The pressure at which Se2C (Pa-3) reaches a target effective hole mass

For Se2C (Pa-3), we search for the pressure that gives an effective hole mass of 0.848 mₑ, within 0.020 mₑ, using r2SCAN+rVV10 as implemented in VASP 6.6.1. We compute this quantity only at 0, 0.5, 1, 1.5 and 2 GPa.

We start at 0 GPa and obtain 1.167 mₑ. Because the first run sits at an extreme setting and its value exceeds the target, every remaining candidate lies on one side. The next run uses 1 GPa and yields 0.964 mₑ. The straight line through the two most recent points crosses the target at roughly 1.57 GPa. Running at 1.5 GPa, as close as the settings allow, gives 0.901 mₑ. Drawing a straight line through the two latest results places the target at about 1.92 GPa. At the nearest setting, 2 GPa, we find 0.850 mₑ. With this value inside the tolerance around the target of 0.848 mₑ, the search concludes.

For reference, the table below gives each run in chronological order.

\begin{tabular}{lr}
\hline
pressure (GPa) & hole mass (mₑ) \\
\hline
0 & 1.167 \\
1 & 0.964 \\
1.5 & 0.901 \\
2 & 0.850 \\
\hline
\end{tabular}